Using PBEsol in Quantum ESPRESSO 7.5, we calculate the change in volume per atom of 13 cadmium-doped crystals one at a time until one comes to 3.489 %, within 0.200 %.

For each candidate, the distance to the site's neighbours is available from previous calculations and is listed below.

| candidate | crystal structure | defect | mean distance to neighbours (Å) |
|---|---|---|---|
| PdSb | NiAs type | Cd-doped, cell of 32 atoms | 2.79 |
| GaAlN2 | Pmn2_1 | Cd-doped, cell of 32 atoms | 2.17 |
| MgCuSn | half-Heusler | Cd-doped, cell of 24 atoms | 2.68 |
| Li2O | antifluorite | Cd-doped, cell of 48 atoms | 2.29 |
| In | fcc | Cd-doped, cell of 27 atoms | 3.28 |
| Al2Ga4P3N3 | P3m1 | Cd-doped, cell of 36 atoms | 2.20 |
| Sc2GaN3 | I4/mmm | Cd-doped, cell of 30 atoms | 2.36 |
| Sc2AlIn2N5 | R3m | Cd-doped, cell of 40 atoms | 2.30 |
| In4As3P | P-4m2 | Cd-doped, cell of 32 atoms | 2.58 |
| LaYO3 | P3m1 | Cd-doped, cell of 30 atoms | 2.26 |
| AlGaCu2O4 | P-3m1 | Cd-doped, cell of 32 atoms | 2.16 |
| YAlIn2N4 | Pm | Cd-doped, cell of 32 atoms | 2.27 |
| Ti4O5 | I4/m | Cd-doped, cell of 36 atoms | 2.21 |

For cadmium-doped crystals, earlier results suggest that the change in volume per atom is mostly smaller where the distance to the site's neighbours is larger. We let this guide the search.

1. Our first choice is Cd-doped LaYO3. Its change in volume per atom is 0.483 %.
2. That is too low, so next comes a crystal with a smaller distance to the site's neighbours: Cd-doped AlGaCu2O4, whose distance to the site's neighbours is 2.16 Å. It gives 3.499 %.

The result for Cd-doped AlGaCu2O4, 3.499 %, is close enough to 3.489 %. It took two runs.